Let's find the biaxial strain in the (001) plane at which the volume per atom of Zr2Ge2SnC (I-4m2) hits 23.12 Å³, within 0.03 Å³. We use VASP 6.6.1 with r2SCAN for each run. Keep in mind that runs are possible only at -4.5, -3, -1.5 and 0 %, and at no other setting.

We begin at −1.5 %, which gives 23.49 Å³.
Here the physics tells us where to go: stretching a crystal usually gives it more volume. Our value is too high, so we step to −3 % and get 23.30 Å³.
Putting a straight line through the last two results puts the target at roughly −4.4 %. The closest setting is −4.5 %, and there we get 23.11 Å³.
This result is close enough to the target of 23.12 Å³, which ends the search.